### Search for the biaxial strain in the (001) plane that gives Ni2SiGe (Pmn2_1) a target mean nearest-neighbour distance

At which biaxial strain in the (001) plane does Ni2SiGe (Pmn2_1) have a mean nearest-neighbour distance of 2.3550 Å? A deviation of up to 0.0010 Å is accepted. The search uses SevenNet-l3i5 calculations run in SevenNet 0.13.0. No runs can be made at settings other than 0, +1, +2 and +3 %.

The first setting is 0 %. It yields 2.3284 Å. Status: the value is too low. Known relation: stretching a crystal usually moves its atoms apart. Next setting: +1 %. Result: 2.3369 Å. By a straight line through the last two points, the target lies near +3.1 %. +3 % is the nearest setting available. It yields 2.3557 Å. This value is within the tolerance around the target of 2.3550 Å. The search is complete after three runs.

The table that follows records each run of the procedure above in its order of execution.

| strain (%) | mean nearest-neighbour distance (Å) |
|---|---|
| 0 | 2.3284 |
| 1 | 2.3369 |
| 3 | 2.3557 |